**Finding the pressure that gives TiSi2 (Fddd) a set mean nearest-neighbour distance**

Question: at which pressure does the mean nearest-neighbour distance of TiSi2 (Fddd) reach 2.505 Å, within 0.001 Å? Answered with PBEsol calculations in the unnamed code. Runs are limited to 0, 2, 4 and 6 GPa.

First run at 0 GPa: 2.523 Å.

The last result is too high, and pressure usually brings the atoms closer together. The next run therefore uses 2 GPa and gives 2.514 Å.

The last two points put the target near 4.0 GPa on a straight line. Run at 4 GPa, the nearest available, gives 2.505 Å.

That lies close enough to the target of 2.505 Å, and the search stops here after three runs.